This study identifies, by calculation, the pressure required for the lattice parameter c of AlB7N8 (P-6m2) to equal 26.1962 Å within 0.2000 Å. All runs use PET-OMat-S+D3(BJ) as implemented in UPET 0.3.1. No settings other than 0, 1.5, 3 and 6 GPa were included in the calculations.

Starting at 3 GPa, we obtain 24.9788 Å.
The present value is too low. Because pressure usually shortens the lattice parameters, the appropriate next setting is 1.5 GPa, and this yields 26.0760 Å.
Agreement with 26.1962 Å is thus achieved within the tolerance, concluding the search after two runs.